A search was made for the biaxial strain in the (001) plane at which the density of ZrGeO4 (I4_1/a) equals 5.71 g/cm³ to within 0.01 g/cm³, using CHGNet 0.3.0 as implemented in the chgnet package. Only the settings 0, +1.5, +3 and +4.5 % can be examined, as the runs are restricted to these values.

The first calculation, at 0 %, gives 5.79 g/cm³. Because stretching a crystal usually lowers its density, a result that is too high points to the side of the range where +3 % lies, and the run at that setting gave 5.63 g/cm³. The straight line connecting the two latest results crosses the target at about +1.5 %, and the nearest available choice, +1.5 %, gives 5.71 g/cm³. This is close enough to the target of 5.71 g/cm³, and the search ended after three runs.